The question is at which shear strain between [11-20] and [1-100] the transverse speed of sound of B2PN (P3m1) reaches 7.42 km/s, within 0.02 km/s. I answer it with PBEsol calculations in Quantum ESPRESSO 7.5. The protocol allows runs at 0, +1.8, +3.6 and +5.4 % and at no other settings.

I begin with a run at 0 % and obtain 7.79 km/s.
+1.8 % is my second choice: the first run sat at one end of the available settings and returned a value that was too high, so the remaining options all lie on one side. The run with +1.8 % gives 7.74 km/s.
The last step went the right way, but not far enough. I go on to +3.6 % and obtain 7.65 km/s.
The value moved toward the target without reaching it, so I continue to +5.4 %. It gives 7.42 km/s.
That meets the target of 7.42 km/s within the tolerance, and the search ends after four runs.

All runs described so far are summarized below in the order in which I carried them out.

```
strain (%)  transverse speed of sound (km/s)
0                                       7.79
1.8                                     7.74
3.6                                     7.65
5.4                                     7.42
```